Solution: choosing the biaxial strain in the (001) plane that gives W5Si7Ge3 (Fmm2) its wanted density

The task is to find the biaxial strain in the (001) plane at which W5Si7Ge3 (Fmm2) has a density of 10.26 g/cm³, within 0.02 g/cm³. The runs use PBE in VASP. Only the following settings are available: 0, +0.75, +1.5 and +2.25 %.

To begin, 0 % is tried, giving 10.40 g/cm³. So far the result is too high, and stretching a crystal usually lowers its density. This points to +0.75 % as the next setting. It gives 10.27 g/cm³. The search therefore ends here, after two runs, with a result close enough to 10.26 g/cm³.